I want to know at what strain along [0001] under uniaxial stress the maximum atomic spin moment of LiFe6SiGe3 (R3m) comes to 1.586 μB, within 0.005 μB, and I determine this from PBE calculations run in GPAW 26.7.0. My runs are limited to -3.6, -2.4, -1.2 and 0 %.

At −2.4 % the result is 1.601 μB.

That is too high, and one run does not tell me which direction to go, so I tried −3.6 % next. It gives 1.589 μB.

That is within tolerance, so I stopped there.